Question: at what biaxial strain in the (0001) plane does the minimum optical phonon frequency of ScInN2 (P3m1) reach 116.5 cm⁻¹, within 0.8 cm⁻¹? I answered this with PBEsol calculations in VASP 6.6.1. There are no runs outside -3, -2, -1 and 0 %, so intermediate settings cannot be checked.

Starting at 0 % gives 121.5 cm⁻¹.

Too high at the extreme setting means the remaining settings are all on one side. The next run uses -1 % and returns 116.2 cm⁻¹. That is within the tolerance of the target, so the search stops here after two runs.